Finding the pressure that gives ZrTi (CsCl type) a set maximum zone-centre phonon frequency without LO shift

At which pressure does the maximum zone-centre phonon frequency without LO shift of ZrTi (CsCl type) come to 209.9 cm⁻¹? We accept results within 2.0 cm⁻¹. The calculations use PBE in Quantum ESPRESSO 7.5. Only the following settings are possible for the runs: 0, 5, 10 and 15 GPa.

The first result, at 0 GPa, is 193.9 cm⁻¹. The search started at one end of the range, and the result was too low. That leaves only the settings on one side. I chose 10 GPa for the next run. The result was 223.4 cm⁻¹.

The last two runs give a linear estimate of about 5.4 GPa. The nearest available setting is 5 GPa. It gives 210.1 cm⁻¹. This result is within the tolerance. The search took three runs in total.